This search seeks the strain along [0001] under uniaxial stress for which TlGeI3 (R3m) has a volume per atom of 43.9 Å³, with a tolerance of 0.1 Å³. Each run is an r2SCAN calculation performed in GPAW 26.7.0. Within this study, a crystal can be evaluated at -0.8, 0, +0.8 and +1.6 % only.

Starting at 0 %, one obtains 43.6 Å³.

So far the value is too low. It is known that stretching a crystal usually gives it more volume. The search therefore moves to +0.8 %, and the result is 43.9 Å³. This is within the tolerance around the target, and no further runs are needed. The search required two runs in total.